The question is which pressure gives ZnSiN2 (P-6m2) a Fermi velocity of 3.70 ×10⁵ m/s, to within 0.02 ×10⁵ m/s, and it is answered by rev-vdW-DF2 calculations in VASP. Calculations are available only at 0, 2, 4 and 8 GPa, so the answer has to be chosen from among these settings.

A first calculation at 4 GPa yields 3.54 ×10⁵ m/s. The value is below the target, but one run alone does not show the direction, so we try 2 GPa next and obtain 3.48 ×10⁵ m/s. A straight line through the last two runs reaches the target at about 9.3 GPa. The nearest available setting is 8 GPa, which gives 3.71 ×10⁵ m/s. That is close enough to the target, and the search is complete after three runs.